We want the strain along [0001] under uniaxial stress at which HfTiCrN3 (P3m1) has a density of 9.251 g/cm³, to within 0.010 g/cm³. The runs below use PBEsol in VASP 6.6.1. Keep in mind that the calculations are available at -2.4, -1.2, 0, +1.2 and +2.4 % and at no other settings.

At 0 %, the result is 9.149 g/cm³. At this point the result is too low. It is known that stretching a crystal usually lowers its density. Following that, the next run uses −2.4 %, and the value there is 9.248 g/cm³. That result is close enough to the target, and the search ends.